The search is for one of 16 crystals of the Cu3Au type with a density of 16.7 g/cm³, give or take 0.6 g/cm³. Each candidate is calculated in turn with LDA in VASP.

Here is the known mean atomic mass for each candidate:

| candidate | mean atomic mass (u) |
|---|---|
| Ni3Si | 51 |
| AlFe3 | 49 |
| HfRh3 | 122 |
| TiCo3 | 56 |
| YPt3 | 169 |
| ZrRh3 | 100 |
| LuSc3 | 77 |
| Zn3Re | 96 |
| Ti3Sn | 66 |
| TiRh3 | 89 |
| ScPt3 | 158 |
| LiY3 | 68 |
| Ca3Y | 52 |
| ScAl3 | 31 |
| AlPt3 | 153 |
| Na3Sc | 28 |

For crystals of the Cu3Au type, earlier results show that mean atomic mass and density tend to rise together: a higher mean atomic mass mostly means a higher density. We use this to pick the next candidate.

1. Our first calculation, for Zn3Re, gives 12.0 g/cm³.
2. That falls short of the target, which points to a higher mean atomic mass. The choice is HfRh3, with a mean atomic mass of 122 u, and it comes out at 14.0 g/cm³.
3. Drawing a straight line through the last two points suggests a mean atomic mass of roughly 157 u. The nearest remaining candidate is ScPt3 (158 u), which gives 17.3 g/cm³.

With 17.3 g/cm³, ScPt3 is within range of 16.7 g/cm³, and the search ends after three runs.